Candidates: 11 crystals that contain tin. Wanted: a bulk modulus of 35.53 GPa, tolerance 1.00 GPa. The bulk modulus is computed candidate by candidate with PET-OMat-S+D3(BJ) in UPET 0.3.1. The following table gives the mean nearest-neighbour distance of each candidate. All values come from earlier calculations.

| candidate | structure | mean nearest-neighbour distance (Å) |
|---|---|---|
| TiPtSnSe6 | Cm | 2.56 |
| Pt2Sn2SeS7 | Cm | 2.46 |
| SnPbBr6 | R3 | 2.70 |
| HfSn2SeS5 | Cm | 2.57 |
| Sn3SeS5 | R3 | 2.59 |
| HfSnS4 | P-3m1 | 2.56 |
| Hf2Sn2Se5S3 | Cm | 2.62 |
| Sn2Se3S | Pc | 2.66 |
| SnI4 | P-43m | 2.70 |
| HfSnSe2S2 | P2/m | 2.60 |
| Sn3N4 | I-43d | 2.07 |

Earlier results for crystals that contain tin show a trend. Those with a larger mean nearest-neighbour distance mostly have a lower bulk modulus. This guides the choice of the next candidate. The search starts with HfSnS4, which gives 41.25 GPa. That is too high. Next comes a crystal with a larger mean nearest-neighbour distance: Hf2Sn2Se5S3, at 2.62 Å. It gives 36.16 GPa. The target was 35.53 GPa. This crystal meets it. No further candidates are needed.